This search uses LDA in GPAW to calculate the electron affinity of 10 sheets that contain chlorine, one at a time, until one comes to 2.956 eV within 0.100 eV. Before these calculations, the crystal structures were relaxed with rev-vdW-DF2. From previous calculations, the band gap of every candidate is known. The table lists them.

```
candidate                  form  band gap (eV)
NiCl2                  2 layers            0.7
MgCl2                  4 layers            5.3
GeSnPCl                2 layers            1.0
CrCl3                  2 layers            1.5
MnGeCl6            single layer            0.6
PbCl2      parallel, Cl over Cl            2.8
PbHClO                 2 layers            2.7
MnCl2                  2 layers            1.2
CoIrCl6            single layer            1.0
Ag2ReCl6               2 layers            0.4
```

In earlier results for sheets that contain chlorine, a smaller electron affinity mostly came with a larger band gap, so the band gap serves as a guide.

We start with MnGeCl6. Its electron affinity comes out at 5.505 eV. Above target. Next is MgCl2, chosen for its larger band gap (5.3 eV), and it gives 2.898 eV. This crystal meets the target, so the search is done.